The biaxial strain in its plane is varied until the ionisation energy of Sb4Te3Se3 (single layer), calculated with HSE06@PBE in GPAW, lies within 0.03 eV of 5.49 eV. The crystal structures come from an earlier relaxation with PBE. Calculations are available only at -3, -1.5, 0, +1.5 and +3 %.

A first run at 0 % yields 5.24 eV.

The result lies below the target, and one run cannot tell which way to move. Trying +3 % gives 5.48 eV. This is within the tolerance, so the search ends after two runs.